At which share of S replaced by Se does the lattice parameter a of VReS4 (single layer) reach 3.1473 Å, within 0.0070 Å? Calculations with PBE in GPAW 26.7.0 answer this. Calculations are available only at the following settings: 0, 25, 50, 75 and 100 %.

We start at 0 % and obtain 3.1271 Å. Since the first run already sat at one end of the range of settings and its value was too low, the remaining candidates all lie on one side of it. Of these, 50 % comes next, and it gives 3.1984 Å. If we draw a straight line through the last two results, it meets the target near 14 %. We run at 25 %, the closest setting available, and obtain 3.1643 Å. The results for 0 % and 25 % enclose the target of 3.1473 Å. These two settings are neighbours, so there is nothing in between to try, and neither result lies within the tolerance. The closest result is the one for 25 %, namely 3.1643 Å. On a straight line between the two, the target corresponds to roughly 14 %.